## Setting the mean nearest-neighbour distance of Si (diamond) by adjustment of the biaxial strain in the (001) plane

Calculations with GPAW 26.7.0, using PBEsol, are employed to determine the biaxial strain in the (001) plane at which the mean nearest-neighbour distance of Si (diamond) equals 2.384 Å to within 0.001 Å. Calculations are, however, available only at 0, +1, +2 and +3 %, so the answer must be drawn from these settings alone.

At +2 %, the calculation yields 2.375 Å.

It is known that stretching a crystal usually moves its atoms apart. As the result obtained so far is too low, the search moves accordingly to +3 %, where the value is 2.384 Å. This falls within the tolerance, and the search concludes after two runs.